**Looking for a crystal with a chosen effective hole mass among crystals of four elements**

I tried to identify which of 11 crystals of four elements has an effective hole mass matching 0.65 mₑ within 0.06 mₑ. For this I ran PBE calculations in CP2K 2026.2, one candidate at a time. For the geometry of each crystal I used structures relaxed earlier with r2SCAN. From earlier calculations, I already knew the band gap of each candidate. These values are listed here:

| candidate | structure | band gap (eV) |
|---|---|---|
| SrZrAl2O6 | I-42m | 2.9 |
| Cd6Te4SeS | P3 | 0.4 |
| LuScIn2O6 | I-42m | 1.7 |
| LuYTa2O8 | C2 | 4.1 |
| Mg3Zn2Cd3S8 | Pm | 1.9 |
| GaB2PN2 | P3m1 | 0.8 |
| Mg2GeSnO6 | Cc | 2.2 |
| KScZr2O6 | Pmm2 | 3.0 |
| Hf2SnPb3O9 | P4/mmm | 2.4 |
| LaLuAl2O6 | I-42m | 3.8 |
| Zr2TiPb3O9 | Amm2 | 2.7 |

My choice was guided by a trend in earlier results for crystals of four elements: those with a larger band gap mostly also have a larger effective hole mass.

1. I started with Cd6Te4SeS, which gave 0.16 mₑ.
2. This was too low, so I chose a crystal with a larger band gap next: GaB2PN2, whose band gap is 0.8 eV. It gave 0.38 mₑ.
3. Using the last two results for a linear estimate, I expected the target at a band gap of about 1.3 eV. Among the remaining crystals, LuScIn2O6 with 1.7 eV was the nearest, and its result was 0.78 mₑ.

In the end, the search gave no crystal in the range I needed. My results and the search rule placed the wanted band gap between 0.8 eV and 1.7 eV, and none of the candidates still open to me has a value there. The nearest result I obtained belongs to LuScIn2O6, with 0.78 mₑ.